To find out at which biaxial strain in its plane the mean nearest-neighbour distance of C (single layer) equals 1.4554 Å within 0.0030 Å, a series of LCBOP runs was made in LAMMPS 22 Jul 2025. The available runs cover -2.4, -1.2, 0, +1.2 and +2.4 %, and nothing in between or beyond.

The search begins at 0 %, with a result of 1.4199 Å. So far the result is too low. We know that stretching a crystal usually moves its atoms apart, so the search moves to +2.4 %. That run gives 1.4540 Å. It is within the tolerance, so the search is done after two runs.